## Finding the right formation energy among crystals of space group Pmn2_1

Goal: find which of 11 crystals of space group Pmn2_1 has a formation energy of −0.65 eV/atom, within 0.07 eV/atom. We calculate the formation energy one candidate at a time with PBE in SIESTA.

We already have the mean atomic mass for all candidates, listed here:

| candidate | mean atomic mass (u) |
|---|---|
| NbAsO4 | 39 |
| MgZnO2 | 30 |
| PdRuSiGe | 77 |
| LaNbSi2 | 72 |
| AlNiPtAs | 89 |
| MgCoO2 | 29 |
| ZrNiSi2 | 52 |
| ScNbSi2 | 49 |
| CuSiO3 | 28 |
| ZrSnO4 | 46 |
| YNbSi2 | 59 |

In earlier results for crystals of space group Pmn2_1, those with a higher mean atomic mass mostly showed a higher formation energy. So we lean on the mean atomic mass when choosing.

We started with NbAsO4. Its formation energy comes out at −1.84 eV/atom.

Too low, so we chose LaNbSi2, with a higher mean atomic mass of 72 u. It gives −0.56 eV/atom.

Since the value exceeds the target, the next candidate is YNbSi2, whose mean atomic mass is lower at 59 u. Its result is −0.71 eV/atom.

That settles it: this is the crystal we were looking for.